The question was which of 11 crystals that contain aluminium would give a minimum direct gap of 1.150 eV, with a tolerance of 0.200 eV. Candidates were calculated one after the other with HSE06@PBE in GPAW. The crystal structures had been relaxed beforehand with r2SCAN.

The known mean atomic mass of each candidate is given below.

| candidate | structure | mean atomic mass (u) |
|---|---|---|
| LaAlO3 | R3m | 42.78 |
| KZr2AlO6 | Amm2 | 34.45 |
| HfAl2PbO6 | I-42m | 53.56 |
| Al2CdSe4 | I-4 | 68.89 |
| Al2BAsP2 | I-4m2 | 33.61 |
| AlCdS2Cl | P2/m | 47.79 |
| AlGaInAs3 | P3m1 | 72.72 |
| AlInP2 | R3m | 50.94 |
| AlIn5As2P4 | P3m1 | 72.90 |
| AlInBAs3 | Cm | 62.90 |
| Al3SbAs2 | Cm | 58.76 |

The choice of the next candidate followed earlier results for crystals that contain aluminium, in which a higher mean atomic mass was mostly accompanied by a smaller minimum direct gap.

The first candidate was KZr2AlO6, whose minimum direct gap came out at 5.130 eV. Because the last result was too high, Al2CdSe4, with a higher mean atomic mass of 68.89 u, was calculated next and gave 2.965 eV. That was too high, so a crystal with a higher mean atomic mass came next: AlIn5As2P4, whose mean atomic mass was 72.90 u. It gave 1.118 eV. This was the crystal in question, found after three runs.